**The shear modulus of crystals that contain aluminium: a search for a set value**

The task is to find a crystal with a shear modulus of 23.6 GPa, within 2.0 GPa. There are 11 crystals that contain aluminium to choose from. We calculate them one by one with SevenNet-l3i5 in SevenNet 0.13.0.

We already have the formation energy for all candidates from earlier calculations. They are listed below.

| candidate | structure | formation energy (eV/atom) |
|---|---|---|
| ScAlSi2O7 | C2 | -2.99 |
| AlGa3Sb2As2 | P-4m2 | -0.23 |
| Ta2Al3Ir | P6_3/mmc | -0.61 |
| Al5Sb3As2 | I-4m2 | -0.28 |
| AlGaInAs3 | P3m1 | -0.34 |
| YAlO3 | P3m1 | -2.98 |
| HfNbAlC | P3m1 | -0.63 |
| Al5Cu3Ru2 | P4/mmm | -0.47 |
| Ta5AlSiC3 | R3m | -0.59 |
| Sc3AlCd2O8 | R-3m | -2.71 |
| AlGa2InSbAs3 | Cm | -0.29 |

We choose the next candidate with a rule from earlier results. For crystals that contain aluminium, the shear modulus is mostly lower when the formation energy is higher.

1. First we calculate YAlO3. Its shear modulus is 40.5 GPa.
2. The result is too high. A crystal with a higher formation energy should help. We choose Sc3AlCd2O8, at -2.71 eV/atom, and get 55.1 GPa.
3. Against the rule of thumb, Sc3AlCd2O8 takes us away from the target. The formation energy is not the only factor. The search continues. Since the value lies above the target, Ta2Al3Ir follows, with its higher formation energy of -0.61 eV/atom. It yields 58.1 GPa.
4. The rule of thumb did not work for Ta2Al3Ir. Its result lies further from the target. The formation energy is only part of the story. We go on. As the last result is too high, we pick AlGa3Sb2As2, whose formation energy of -0.23 eV/atom is higher, and find 23.6 GPa.

This crystal meets the target of 23.6 GPa. The search ends after four runs.